Which crystal has an electron affinity of 3.475 eV, within 0.050 eV? There are 11 films with (11-20) faces to choose from. We calculate the electron affinity for one at a time, with PBE in SIESTA. Structure relaxation was done earlier, with LDA.

From earlier calculations, each candidate has a known band gap. The table gives them.

| candidate | crystal structure | film | band gap (eV) |
|---|---|---|---|
| Ga2AsP(11-20) | R3m | 7.8 Å | 1.088 |
| Zr2SN2(11-20) | P6_3/mmc | 7.1 Å | 1.662 |
| InGaZnO4(11-20) | R3m | 8.2 Å | 1.621 |
| GaAlSb2(11-20) | R3m | 4.3 Å | 1.312 |
| Ge3C(11-20) | R3m | 3.6 Å | 0.496 |
| Si3Ge(11-20) | P3m1 | 7.7 Å, H-capped | 1.728 |
| Si2GeSnC2(11-20) | P3m1 | 3.5 Å | 0.579 |
| Li3Sb(11-20) | P6_3/mmc | 9.1 Å | 0.680 |
| ZnHgTeSe(11-20) | R3m | 6.4 Å | 1.605 |
| Si2Ge5C(11-20) | P3m1 | 9.4 Å | 0.180 |
| ZnCdSe2(11-20) | P3m1 | 4.1 Å | 2.834 |

Earlier results for films with (11-20) faces show that those with a larger band gap mostly have a smaller electron affinity. We use this to choose the next candidate.

The search begins with Ga2AsP(11-20), which gives 3.918 eV.

This is too high. So we pick a crystal with a larger band gap: Si3Ge(11-20), with 1.728 eV. It gives 3.086 eV.

Draw a straight line through the last two points. It meets the target near a band gap of 1.429 eV. The closest remaining candidate is GaAlSb2(11-20) (1.312 eV). The result is 3.484 eV.

This matches the target of 3.475 eV, so this crystal is the answer.